The target is a density of 10.31 g/cm³, within 0.30 g/cm³, and the candidates are 11 crystals of space group P3m1 that contain nitrogen. Calculations with r2SCAN in VASP are run for one candidate after another.

For all candidates, the mean atomic mass is available before the search begins. The values are as follows.

```
candidate	mean atomic mass (u)
LaScAlN3	42.14
Al2In4PN5	51.19
AlIn3N4	53.43
ZrTi2CN2	37.83
Al3B3PN5	17.87
Zr2Hf2CN3	74.18
Al2InBN4	29.45
TiMo3CN3	48.72
Al2B4PN5	16.52
ZrHf3Nb2N6	74.71
GaB2N3	22.23
```

The choice of candidates is guided by earlier results for crystals of space group P3m1 that contain nitrogen: there, a higher mean atomic mass mostly comes with a higher density.

1. The first candidate is ZrHf3Nb2N6, with a calculated density of 10.94 g/cm³.
2. The last result exceeds the target, so Zr2Hf2CN3 is calculated next, with a lower mean atomic mass of 74.18 u. It gives 10.23 g/cm³.

The search is complete after two runs, because this crystal matches the target within the tolerance.